Adjusting the share of Pd replaced by Co to reach a wanted net spin moment per atom in Pd (fcc)

Problem: at which share of Pd replaced by Co does the net spin moment per atom of Pd (fcc) reach 1.36 μB, within 0.04 μB? We answer this with calculations using PBE in VASP. The allowed settings are 25, 50, 75 and 100 %, and no others.

We begin at 100 %. The result is 1.61 μB. The first setting lies at the end of the range. Its value is too high. So the search continues on the one side that is left, with 50 %. This gives 1.11 μB.

A straight line through the last two runs reaches the target at about 75 %. The nearest available setting is 75 %. It gives 1.37 μB. The tolerance is met. The search took three runs.